Using the unnamed code with r2SCAN, we search for the pressure at which the lattice parameter a of BaHfTi2O7 (Imma) equals 6.74 Å, allowing 0.01 Å. Runs can be performed at 0, 4, 8, 12 and 16 GPa, but not at any intermediate setting.

Our first run is at 0 GPa and gives 6.89 Å. Because pressure usually shortens the lattice parameters, a value that is too high points toward 4 GPa. That run gives 6.85 Å. The last two runs suggest, on a straight line, a setting of about 15.0 GPa. We use 16 GPa and get 6.74 Å. This is within the tolerance, so the search ends here after three runs.